At what volume per atom does the pressure of AuGe (CsCl type) reach 1.6 GPa, within 0.3 GPa? Calculations with PBEsol in the unnamed code answer this question. The settings open to calculation are 16.66, 17.178, 17.536, 17.66, 17.894, 18.252 and 18.609 Å³.

A first calculation at 18.609 Å³ gives −3.9 GPa. The value so far is too low. It is known that a smaller volume means a higher pressure. The next setting is therefore 17.66 Å³, on the side this points to. It gives 1.4 GPa. The result falls within the tolerance around the target. The search is complete after two runs.